This section asks which of 11 crystals of space group Pc reaches a Young's modulus of 131.8 GPa, to within 7.0 GPa. Candidates are calculated one by one with PET-MAD-S 1.6 in UPET 0.3.1. The table below lists the mean nearest-neighbour distance for each candidate. The values come from earlier calculations.

| candidate | mean nearest-neighbour distance (Å) |
|---|---|
| Zn2SiGeN4 | 1.8296 |
| HfNbO4 | 2.0603 |
| CdPdP4 | 2.2911 |
| HfWO5 | 1.8778 |
| ZrWSe4 | 2.5777 |
| ZrWS4 | 2.4432 |
| In4As3P | 2.5987 |
| AlGaAsN | 2.0210 |
| HgPdP4 | 2.2865 |
| ZnPdP4 | 2.2508 |
| Al3Ga3Sb2As2P2 | 2.4367 |

Earlier results for crystals of space group Pc show that those with a larger mean nearest-neighbour distance mostly have a lower Young's modulus. This guides the choice of candidates.

The first candidate is ZrWSe4. Its Young's modulus comes out as 85.8 GPa.

A result that is too low calls for a smaller mean nearest-neighbour distance. The candidate Al3Ga3Sb2As2P2 has 2.4367 Å. It yields 94.6 GPa.

A straight line through the last two results puts the target at a mean nearest-neighbour distance of about 1.8407 Å. Of the crystals left, Zn2SiGeN4 comes nearest (1.8296 Å) and gives 281.2 GPa.

Line through the last two results: mean nearest-neighbour distance ≈ 2.3157 Å. Nearest candidate left is CdPdP4 at 2.2911 Å. It gives 82.9 GPa.

A straight line through the last two points indicates a mean nearest-neighbour distance of about 2.1773 Å, and ZnPdP4, whose mean nearest-neighbour distance of 2.2508 Å is the nearest among the rest, returns 133.4 GPa.

With this result, the target of 131.8 GPa is met within the tolerance. The crystal sought has thus been found.